### A target electron affinity among films with (100) faces that contain oxygen

Task: among 8 films with (100) faces that contain oxygen, find one whose electron affinity is 4.23 eV, within 0.10 eV. The electron affinity comes from PBE+D3(BJ) calculations in CP2K, done one at a time. Before these calculations, the structures had been relaxed with PBEsol.

Previous calculations provide the band gap for all candidates:

| candidate | crystal structure | film | band gap (eV) |
|---|---|---|---|
| SiGeO4(100) | Pmn2_1 | 8.3 Å | 1.1 |
| GeO2(100) | rutile | 11.1 Å | 2.1 |
| K2HgO2(100) | I4/mmm | 3.9 Å | 1.8 |
| KLaC2O6(100) | Pmn2_1 | 5.1 Å | 3.4 |
| MgZn5O6(100) | C2 | 14.5 Å | 1.3 |
| Mg2Sn3O8(100) | C2/m | 4.9 Å | 2.7 |
| Bi2SeO2(100) | I4/mmm | 7.7 Å | 1.4 |
| Al2O3(100) | C2/m | 17.2 Å | 4.5 |

Earlier results for films with (100) faces that contain oxygen show that those with a larger band gap mostly have a smaller electron affinity. This guides the choice of the next candidate. Bi2SeO2(100) is calculated first. The result is 3.38 eV. The result is below the target. A crystal with a smaller band gap is next, SiGeO4(100) at 1.1 eV, and it gives 5.80 eV. A straight line through the last two results reaches the target at a band gap near 1.3 eV. Next is MgZn5O6(100), closest at 1.3 eV, which gives 4.78 eV. Given the rule of the search and the results of three runs, the wanted band gap should be between 1.3 eV and 1.4 eV. No candidate that has not yet been tried has a value in that span, so the search ends without a match. The best result was 4.78 eV, for MgZn5O6(100).